Finding the biaxial strain in the (001) plane that gives Pt2Si (I4/mmm) its target volume per atom

The question for Pt2Si (I4/mmm) is at which biaxial strain in the (001) plane its volume per atom reaches 15.20 Å³, within 0.01 Å³. We answer it with LDA calculations in VASP. We can run the calculations at -1, -0.5, 0, +0.5 and +1 % and at no other settings.

The first run, at 0 %, gives 15.14 Å³. So far the result is too low. We know that stretching a crystal usually gives it more volume, so that points to +1 % as the next setting. It gives 15.26 Å³.

A linear estimate from the last two points puts the target near +0.50 %, so we run the closest setting, +0.5 %, and get 15.20 Å³. That result is within the tolerance, which wraps up the search after three runs.